## Searching crystals of space group R3m for a given maximum zone-centre phonon frequency without LO shift

Among 8 crystals of space group R3m, one with a maximum zone-centre phonon frequency without LO shift of 224 cm⁻¹ is sought, within 20 cm⁻¹. The maximum zone-centre phonon frequency without LO shift comes from PET-OMAD-S+D3(BJ) runs in UPET, one candidate after the other.

The table lists the volume per atom of each candidate, taken from earlier calculations.

| candidate | volume per atom (Å³) |
|---|---|
| Zn4PbTe5 | 29.782 |
| AlIn4As5 | 26.296 |
| Ga3AlN4 | 10.965 |
| YInB2N4 | 10.635 |
| AlInAsP | 23.386 |
| Zn4PbS5 | 20.785 |
| Bi2TeSeS | 27.305 |
| YSc2In2N5 | 12.021 |

For crystals of space group R3m, earlier results link a larger volume per atom to a lower maximum zone-centre phonon frequency without LO shift in most cases, which helps pick the next candidate.

AlInAsP comes first. Its maximum zone-centre phonon frequency without LO shift is 395 cm⁻¹. Since the value is too high, Zn4PbTe5 is tried next for its larger volume per atom of 29.782 Å³. It gives 199 cm⁻¹. Linear estimate: a volume per atom of about 28.966 Å³. Nearest remaining candidate: Bi2TeSeS, at 27.305 Å³. Result: 226 cm⁻¹. That matches 224 cm⁻¹ within the tolerance. The search stops after three runs.